**Search among crystals that contain caesium by bulk modulus**

Calculations with MACE-MPA-0 in MACE 0.3.16, done for one candidate at a time, are used to find which of 9 crystals that contain caesium has a bulk modulus of 7.90 GPa, within 1.00 GPa. For each candidate, earlier calculations provide the mean nearest-neighbour distance:

```json
[
  {"candidate": "Cs4TeSe5", "structure": "Cm", "mean nearest-neighbour distance (Å)": 2.9649},
  {"candidate": "Cs3NbO8", "structure": "I-42m", "mean nearest-neighbour distance (Å)": 1.9266},
  {"candidate": "CsHg2", "structure": "cubic Laves", "mean nearest-neighbour distance (Å)": 3.6522},
  {"candidate": "CsCa4AsO3", "structure": "P-6m2", "mean nearest-neighbour distance (Å)": 2.4239},
  {"candidate": "Cs2NaCuO2", "structure": "C2/m", "mean nearest-neighbour distance (Å)": 2.2265},
  {"candidate": "Cs3CuGe4", "structure": "Pmmn", "mean nearest-neighbour distance (Å)": 2.9619},
  {"candidate": "CsYSO", "structure": "Pmm2", "mean nearest-neighbour distance (Å)": 2.4952},
  {"candidate": "CsRbCa2Y2Te6", "structure": "C2/m", "mean nearest-neighbour distance (Å)": 3.1423},
  {"candidate": "CsKSnCl6", "structure": "F-43m", "mean nearest-neighbour distance (Å)": 2.7486}
]
```

Guiding the choice is a trend seen in earlier results for crystals that contain caesium: a larger mean nearest-neighbour distance mostly goes with a lower bulk modulus. The first candidate is Cs3CuGe4, with a bulk modulus of 17.71 GPa. Since the result is too high, the next candidate has a larger mean nearest-neighbour distance. CsHg2, with 3.6522 Å, gives 7.43 GPa. The target of 7.90 GPa is met within the tolerance by this crystal, and no further candidates are needed.